### Finding the strain along [100] under uniaxial stress that gives CoAuSn8 (C222) a chosen density

Using PBEsol in VASP 6.6.1, we look for the strain along [100] under uniaxial stress that brings the density of CoAuSn8 (C222) to 8.734 g/cm³, within 0.007 g/cm³. Calculations are available at -3, -2, -1 and 0 % and at no other settings.

We start at 0 %. This gives 8.642 g/cm³.
To correct a value that is too low, we use the fact that stretching a crystal usually lowers its density. This leads to -2 %, and the run gives 8.715 g/cm³.
We are closer now, but not yet there. Going further in the same direction, to -3 %, yields 8.750 g/cm³.
The search ends without a match. Between -3 % and -2 % the result passes 8.734 g/cm³, yet both values stay outside the tolerance. The best available choice is -3 %, which gives 8.750 g/cm³. A linear estimate places the target at about -2.5 %.